Among 8 crystals of space group Cmmm that contain tungsten, the one with a maximum zone-centre phonon frequency without LO shift of 206 cm⁻¹, within 9 cm⁻¹, is sought. Candidates are calculated one after another with r2SCAN, using the unnamed code.

The table below lists the bulk modulus of each candidate as obtained in earlier calculations.

```
candidate,bulk modulus (GPa)
TaW,255
NbAl6W,148
WMoSi4,226
VWSi4,210
NbW,244
TaW3,288
TaAl6W,151
NbWSi4,206
```

In selecting candidates, use was made of the observation that crystals of space group Cmmm that contain tungsten with a higher bulk modulus mostly have a lower maximum zone-centre phonon frequency without LO shift, according to earlier results. The first candidate is VWSi4, with a calculated maximum zone-centre phonon frequency without LO shift of 440 cm⁻¹. This result is too high, so a crystal with a higher bulk modulus is taken next: TaW3, with 288 GPa. It gives 212 cm⁻¹. This crystal is therefore the one sought.